Target: maximum zone-centre phonon frequency without LO shift of CrB2 (P6/mmm) equal to 894 cm⁻¹ (tolerance 8 cm⁻¹). Varied: biaxial strain in the (0001) plane. Method: PBEsol, VASP. No runs are provided outside the set -1.5, 0, +1.5 and +3 %.

Starting value: 947 cm⁻¹ at 0 %. The value is above the target, and the direction of change is not yet known. A second run at +3 % gives 848 cm⁻¹.

From the last two points, a straight line predicts the target at about +1.6 %. Running at +1.5 %, the nearest available value, gives 899 cm⁻¹. The result matches 894 cm⁻¹ within the tolerance. The search ends after three runs.